In this part we want to find which of 12 crystals of space group R3m has a mean nearest-neighbour distance of 2.529 Å, within 0.020 Å. The mean nearest-neighbour distance is calculated for one candidate at a time with MACE-MPA-0 in MACE.

To guide the search, the table shows the known mean atomic mass of each candidate.

| candidate | mean atomic mass (u) |
|---|---|
| Pb5TeSeS3 | 134 |
| ScCdSbS | 78 |
| MgCd3S4 | 61 |
| AgGaS2 | 60 |
| Mg3ZnO4 | 25 |
| Sc3AlInN5 | 35 |
| Co2NiCu2 | 61 |
| CdGeTeSe | 98 |
| Si4Sn | 46 |
| Lu2NiPtSb2 | 141 |
| Fe2Co2Pt | 85 |
| MnCoNi2 | 58 |

For crystals of space group R3m, a higher mean atomic mass usually goes along with a larger mean nearest-neighbour distance, based on earlier results. This helped us choose the next candidate.

First we calculated MnCoNi2: 2.440 Å. The result is too low. MgCd3S4, with a mean atomic mass of 61 u, is a candidate with a higher mean atomic mass, and it gives 2.533 Å. This matches 2.529 Å within the tolerance, so the search is over.